**The minimum direct gap of SiO2 (P4_32_12) as a function of shear strain between [001] and [100], with a search for a target value**

The question is which shear strain between [001] and [100] brings the minimum direct gap of SiO2 (P4_32_12) to 6.227 eV within 0.005 eV. I calculate this with SCAN in VASP. Before these calculations, the structures were relaxed with LDA. My calculations cover 0, +2.25, +4.5 and +6.75 % and nothing else.

My first run is at 0 % and yields 6.289 eV.

At the extreme setting used first, the computed value is too high. The remaining settings lie on a single side, and +2.25 % is taken next. It gives 6.271 eV.

Drawing a straight line through the last two results, I expect the target at about +7.8 %. At +6.75 %, the nearest setting, I get 6.181 eV.

A linear estimate from the last two runs puts the target near +4.4 %, so I run at +4.5 %, the closest available setting. It gives 6.225 eV.

That is close enough to the target of 6.227 eV, and the search ends here.